**Adjusting biaxial strain in the (010) plane to obtain a given minimum direct gap for W2MoO9 (Cmmm)**

I want to find the biaxial strain in the (010) plane at which W2MoO9 (Cmmm) has a minimum direct gap of 0.910 eV, within 0.004 eV. For this, I run WC calculations in Quantum ESPRESSO. The geometries had been relaxed with PBE before I ran these calculations. The set of settings I can compute is fixed to -1, 0, +1 and +2 %, and no other setting can be checked.

I begin with a run at 0 % and obtain 0.981 eV.

With the value above the target and only one run done, I probe at +1 %. The result is 0.951 eV.

I estimate the target at about +2.4 % with a straight line through the previous two runs. Running at +2 %, the nearest setting, I obtain 0.910 eV.

This is close enough to 0.910 eV, so no further run is needed.